The target was a mean nearest-neighbour distance of 2.49 Å for Al3GaSb4 (P-43m), within 0.01 Å, reached by varying the share of Sb replaced by As. The calculations used r2SCAN in VASP. Runs were possible only at 0, 25, 50, 75 and 100 %.

Run 1 was made at 25 % and gave 2.57 Å. One run above the target left the direction open, so the next was made at 0 %. It gave 2.67 Å.

The last two results, joined by a straight line, pointed to about 45 %. The nearest setting was 50 %, which gave 2.53 Å. A straight line through the last two runs reached the target at about 64 %. The nearest available setting, 75 %, gave 2.49 Å. The tolerance was met at this point, and the search for 2.49 Å was complete.